The aim is to find the biaxial strain in the (100) plane at which ScPb2SbO6 (P4/mmm) has a density of 8.37 g/cm³, to within 0.02 g/cm³. Each trial setting is calculated with r2SCAN+rVV10 using the unnamed plane-wave code. Runs are available at 0, +1.2, +2.4 and +3.6 % and at no other settings.

We begin at 0 % and obtain 8.48 g/cm³. The value obtained so far is too high. Since stretching a crystal usually lowers its density, the next run uses +2.4 %, which gives 8.23 g/cm³. Drawing a straight line through the last two points puts the target near +1.1 %. We run the closest available setting, +1.2 %, and obtain 8.36 g/cm³. The result is close enough to the target of 8.37 g/cm³, and no further runs are needed.